A target mean nearest-neighbour distance among crystals of space group Cm

Which of 16 crystals of space group Cm has a mean nearest-neighbour distance of 2.3763 Å, within 0.0300 Å, is determined by calculating the mean nearest-neighbour distance for one candidate at a time with PBEsol in VASP. Each candidate is listed below with its known mean atomic mass.

```
candidate      mean atomic mass (u)
LuAl2InO6                      44.0
AlIn3SbP3                      73.3
ScAl2Ga3N6                     32.7
ScGa5N6                        39.8
GaAlP2                         39.7
Al2GaIn2P5                     50.8
HfTiNb2O8                      45.0
Al3GaInAs5                     64.0
ZrSi3Ge2C2                     43.1
Ga3In4Sb4As3                   98.6
TaNbMo3                       112.3
Sc4AsN3                        37.1
TaNb2VP4                       67.7
AlGa3O6                        33.2
Na2ZnSnSe3S                    62.4
Al3Ga2In3P3N5                  45.5
```

Earlier results for crystals of space group Cm show that those with a higher mean atomic mass mostly have a larger mean nearest-neighbour distance. For crystals of space group Cm, this is used to guide the choice.

For TaNb2VP4, the first candidate, a mean nearest-neighbour distance of 2.4471 Å is obtained.

With the result too high, Na2ZnSnSe3S is calculated next, as its mean atomic mass of 62.4 u is lower. The value obtained is 2.5452 Å.

The value obtained for Na2ZnSnSe3S moved in the wrong direction, so the mean atomic mass alone does not decide the outcome. Further candidates are calculated. A lower mean atomic mass is sought because the last value is too high. The candidate Al2GaIn2P5 (50.8 u) is taken and gives 2.3968 Å.

This is the crystal that was looked for. The search is concluded after three runs.